Screening crystals of two elements by minimum direct gap

To find which of 11 crystals of two elements has a minimum direct gap of 2.652 eV, within 0.200 eV, we run MS2 calculations in VASP on one candidate at a time. All structures had first been relaxed with a separate method, PBEsol. The mean atomic mass of every candidate is already known:

```
candidate,structure,mean atomic mass (u)
BN,zinc blende,12.41
SiGe,zinc blende,50.36
Lu2O3,P-3m1,79.59
AlSb,wurtzite,74.37
GeO2,P3_121,34.88
Si3Ge,Imm2,39.22
TiO2,P3_121,26.62
NaF,rock salt,20.99
SiO2,P1,20.03
AlAs,zinc blende,50.95
SnO2,P3_221,50.24
```

Among crystals of two elements, a higher mean atomic mass mostly goes with a smaller minimum direct gap, according to earlier results. This helps us choose.

Candidate one is BN, and its minimum direct gap is 9.780 eV.

To come down, we choose AlSb, whose mean atomic mass is higher, at 74.37 u. Its result is 1.456 eV.

The result is below the target, so we move to a lower mean atomic mass. The crystal AlAs, at 50.95 u, gives 2.748 eV.

This crystal meets the target within the tolerance, and the search ends after three runs.